We want to find, among 11 crystals that contain lithium, one whose longitudinal speed of sound is 5.33 km/s to within 0.09 km/s. Each candidate is calculated in turn with PW91 in SIESTA 5.4.2.

The candidates and their known mean atomic mass are these:

```json
[
  {"candidate": "LiLaAg2", "structure": "P4/mmm", "mean atomic mass (u)": 90.4},
  {"candidate": "Li4Zr3Ti", "structure": "I4mm", "mean atomic mass (u)": 43.7},
  {"candidate": "LiPt3", "structure": "Cu3Au type", "mean atomic mass (u)": 148.0},
  {"candidate": "NaLiS", "structure": "half-Heusler", "mean atomic mass (u)": 20.7},
  {"candidate": "NaLiNb2O6", "structure": "R3", "mean atomic mass (u)": 31.2},
  {"candidate": "LiNbO3", "structure": "R3c", "mean atomic mass (u)": 29.6},
  {"candidate": "Li2TaNbO6", "structure": "R3", "mean atomic mass (u)": 38.4},
  {"candidate": "Li3P", "structure": "Fm-3m", "mean atomic mass (u)": 12.9},
  {"candidate": "Li4ZrTi3", "structure": "I4mm", "mean atomic mass (u)": 32.8},
  {"candidate": "Li2InNi", "structure": "F-43m", "mean atomic mass (u)": 46.8},
  {"candidate": "LiZnAlF6", "structure": "P312", "mean atomic mass (u)": 23.7}
]
```

Since earlier results for crystals that contain lithium show that a higher mean atomic mass mostly goes with a lower longitudinal speed of sound, this trend serves as a guide in the search. We begin with LiLaAg2, which gives 3.29 km/s. That falls short, so a crystal with a lower mean atomic mass is next. For LiZnAlF6, with a mean atomic mass of 23.7 u, we find 6.11 km/s. A straight line through the last two results puts the target at a mean atomic mass of about 42.1 u. Of the remaining candidates, Li4Zr3Ti comes nearest with 43.7 u, and it gives 3.93 km/s. A linear estimate from the last two results suggests a mean atomic mass near 30.9 u. The closest remaining candidate is NaLiNb2O6, at 31.2 u, which yields 5.97 km/s. Following a straight line through the previous two results leads to a mean atomic mass of about 35.1 u, so the next candidate is Li4ZrTi3, at 32.8 u. It gives 4.51 km/s. Here the search comes to an end without success. According to the guiding rule and the values computed so far, the wanted crystal should have a mean atomic mass from 31.2 u to 32.8 u, but no untried candidate lies in that range. The nearest result was that of NaLiNb2O6, 5.97 km/s.